We look for the share of B replaced by Ga that gives BN (zinc blende) a heat capacity at 300 K of 12.96 J/(K·mol of atoms), to within 0.50 J/(K·mol of atoms). Each run is a PBEsol calculation in VASP 6.6.1. We may pick from 0, 25, 50, 75 and 100 %. No other setting can be run.

Run one is at 0 %. It yields 8.11 J/(K·mol of atoms). Because the first run sat at the end of the range and came out too low, only one side can be searched. 50 % is tried next. It yields 14.11 J/(K·mol of atoms). Results at 0 % and 50 % bracket the target. We try 25 %, which lies between them, and get 11.68 J/(K·mol of atoms). So no available setting works. The neighbours 25 % and 50 % bracket 12.96 J/(K·mol of atoms), but both results fall outside the tolerance. 50 % is closest, with 14.11 J/(K·mol of atoms). A straight line through the two results meets the target at roughly 38 %.